# Which of the crystals that contain aluminium reaches a target band gap

We search 11 crystals that contain aluminium for one with a band gap of 2.0 eV within 0.2 eV, calculating the band gap with G0W0@PBE in VASP for one candidate at a time. Before these calculations, the crystal structures are relaxed with LDA. We list the known mean atomic mass of all candidates below.

```
candidate   structure  mean atomic mass (u)
Ga3AlN4         P-43m                 36.52
InAlN2          P-6m2                 42.45
LiAlTe2          R-3m                 72.28
Al3AsP2          P3m1                 36.30
GaAlAs2          P3m1                 61.64
GaAlN2           P3m1                 31.18
LaYAl2O6          R32                 37.78
AlBP2           P-4m2                 24.93
GaAlP2           P3m1                 39.66
ScAlGaInO6         R3                 35.25
GaAlSb2          P3m1                 85.06
```

We rely on earlier results for crystals that contain aluminium, in which a higher mean atomic mass mostly accompanies a smaller band gap, to select among the candidates.

The first candidate, GaAlN2, gives 4.5 eV. The value exceeds the target, and we choose GaAlAs2, whose mean atomic mass is higher at 61.64 u. It gives 1.7 eV. To bring the value up, we select InAlN2, whose mean atomic mass of 42.45 u is lower, and obtain 1.8 eV. This crystal therefore matches the target of 2.0 eV, and the search stops after three runs.